## Finding the biaxial strain in the (001) plane that gives Si2GeC (Cm) a chosen volume per atom

Here the volume per atom of Si2GeC (Cm) should come out at 15.563 Å³, within 0.030 Å³. The unknown is the biaxial strain in the (001) plane. We search for it with PET-OMat-S runs in UPET 0.3.1. Calculations can be run at -1.5, -0.75, 0, +0.75 and +1.5 %, and at no other setting.

Run one, at -1.5 %, returns 15.102 Å³. The result so far is too low. Physics gives a guide here: stretching a crystal usually gives it more volume. Following it, we choose 0 % and obtain 15.392 Å³. A linear estimate from the last two points puts the target near +0.88 %. We run at +0.75 %, the closest setting on offer, and get 15.549 Å³. That lies within the tolerance. The search is complete after three runs.

The table below lists every run described above, in the order in which they were made.

```
strain (%)	volume per atom (Å³)
-1.5	15.102
0	15.392
0.75	15.549
```